## Finding the share of Ba replaced by Ca at which BaZrO3 (I4/mcm) has a desired density

This study addressed the share of Ba replaced by Ca required for a density of 5.560 g/cm³ in BaZrO3 (I4/mcm), within 0.080 g/cm³. The density was calculated with PBEsol using Quantum ESPRESSO 7.5. Only the settings 0, 25, 50, 75 and 100 % were available for the calculations.

The search began at 100 %, which gave 4.581 g/cm³. An extreme setting was used first, and its result was too low. This left settings on one side only. Of these, 75 % was calculated next, with a result of 5.044 g/cm³.

A straight line through the last two runs reached the target at about 47 %. The nearest available setting, 50 %, gave 5.506 g/cm³. This value fell within the tolerance, so the search was concluded after three runs.